### Locating the strain along [010] under uniaxial stress at which Al3As2P (Imm2) attains a given mean nearest-neighbour distance

Using GFN1-xTB in tblite, we determined the strain along [010] under uniaxial stress required for the mean nearest-neighbour distance of Al3As2P (Imm2) to equal 2.3810 Å within 0.0007 Å. Runs are available at -2, -1, 0, +1 and +2 % and at no other settings.

An initial calculation at 0 % returned 2.3842 Å.

The next setting, -1 %, was selected on physical grounds: the value so far was too high, and stretching a crystal usually moves its atoms apart. This run gave 2.3807 Å. With this value inside the tolerance, the search was concluded.